For Al2PN (R3m), the goal is a volume per atom of 14.627 Å³ within 0.005 Å³, and the strain along [0001] under uniaxial stress that gives it is sought through LDA calculations in GPAW. Runs are possible at -2.25, -1.5, -0.75 and 0 % only, so the answer has to be one of these settings.

The search begins at 0 %, with a result of 14.647 Å³. So far the result is too high, and because stretching a crystal usually gives it more volume, the search moves to −1.5 %. There the calculation gives 14.592 Å³.

According to a straight line through the two latest runs, the target should be met near −0.55 %. The nearest setting, −0.75 %, gives 14.630 Å³. Here the target of 14.627 Å³ is met within the tolerance, after three runs in total.